**Choosing the strain along [001] under uniaxial stress for SiGeO4 (Cmmm) to reach a set band gap**

This search looks for the strain along [001] under uniaxial stress that brings the band gap of SiGeO4 (Cmmm) to 2.84 eV, with a tolerance of 0.03 eV, using MS2 calculations run in GPAW. These calculations start from structures that had previously been relaxed with PBE. Only the settings -1.5, 0, +1.5 and +3 % were available for the runs.

Starting at 0 %, we obtain 3.10 eV.
The first value is too high. A run at +3 % is needed to establish the direction, and it gives 2.77 eV.
The target is enclosed by the runs at 0 % and +3 %. A run at +1.5 %, between these two, yields 2.93 eV.
The target of 2.84 eV lies between the results for +1.5 % and +3 %. These are neighbouring settings, and neither is within the tolerance, so the search stops without a match. Of the two, +3 % is closer, at 2.77 eV. Drawing a straight line between the results, the target would be reached at about +2.3 %.

The complete set of runs, in order of execution, is given in the table that follows.

| strain (%) | band gap (eV) |
|---|---|
| 0 | 3.10 |
| 3 | 2.77 |
| 1.5 | 2.93 |